# Finding the pressure at which Os (hcp) reaches a target volume per atom

The volume per atom of Os (hcp) depends on the pressure. Using PBEsol in SIESTA, we search for the setting that brings it to 13.759 Å³, within 0.010 Å³. Only the settings 0, 2, 4 and 6 GPa can be used in the calculations.

A first calculation is made at 0 GPa. The result is 13.913 Å³. Because the current value is too high and pressure lowers the volume per atom, the setting is moved accordingly. The run at 4 GPa gives 13.790 Å³. The value moved toward the target without reaching it. Continuing in the same direction, 6 GPa gives 13.732 Å³. The results for the neighbouring settings 4 GPa and 6 GPa enclose the target of 13.759 Å³, but both miss the tolerance. Of the two, 6 GPa is closer, at 13.732 Å³. A linear fit between them suggests that the target would be met at about 5.1 GPa.